**Screening of films that contain aluminium by electron affinity**

Among 11 films that contain aluminium, a crystal with an electron affinity within 0.060 eV of 3.737 eV is sought. Each candidate is calculated in turn with HSE06, using VASP 6.6.1. All calculations start from structures relaxed with PBEsol.

For each candidate, the band gap from earlier calculations is given in the table.

```
candidate           crystal structure                     film  band gap (eV)
Al2CS(11-20)                      R3m                    6.9 Å          1.913
Al2GaSbAs2(11-20)                P3m1                    6.2 Å          0.717
Y2Al5In3N10(11-20)                  –    8 Å, Y at the surface          2.410
Al3Sb2P(100)                   Cmc2_1                   12.5 Å          1.836
InAlSb2(11-20)                    R3m                    4.5 Å          1.889
Al3As2P(100)                    I-4m2                    5.9 Å          0.912
AlIn2SbAs2(11-20)                P3m1                    8.6 Å          1.601
Al5As4P(100)                    I-4m2                    6.0 Å          0.878
Al2Ga2InP5(100)                 I-4m2                    3.9 Å          2.450
Al5SbAs4(100)                   I-4m2                    4.1 Å          2.063
Al2BAs3(010)                        –  11 Å, As at the surface          1.210
```

Since earlier results for films that contain aluminium mostly pair a larger band gap with a smaller electron affinity, the candidates are chosen accordingly.

Starting with Al2Ga2InP5(100), the result is 3.470 eV. The value is too low, so we turn to Y2Al5In3N10(11-20), whose band gap is smaller at 2.410 eV. Its result is 1.841 eV. Against the rule of thumb, the value for Y2Al5In3N10(11-20) departs from the target. The band gap is therefore only a partial guide, and the search continues. Being below the target, this calls for a smaller band gap. Al2BAs3(010), at 1.210 eV, gives 3.840 eV. Being above the target, this calls for a larger band gap. AlIn2SbAs2(11-20), at 1.601 eV, gives 3.728 eV. This crystal meets the target of 3.737 eV within the tolerance, and the search stops.